### Determination of the biaxial strain in the (100) plane that sets the density of GaAl3As4 (P2/m)

The task is to find the biaxial strain in the (100) plane at which the density of GaAl3As4 (P2/m) reaches 4.98 g/cm³, within 0.01 g/cm³. This is determined by calculations with PBE in VASP. Settings other than -1, 0, +1 and +2 % cannot be run.

The search starts at 0 %, with a result of 4.92 g/cm³. Stretching a crystal usually lowers its density, and the value so far is too low. The next run accordingly uses -1 % and yields 4.98 g/cm³. This meets the target of 4.98 g/cm³ within the tolerance, and the search stops here.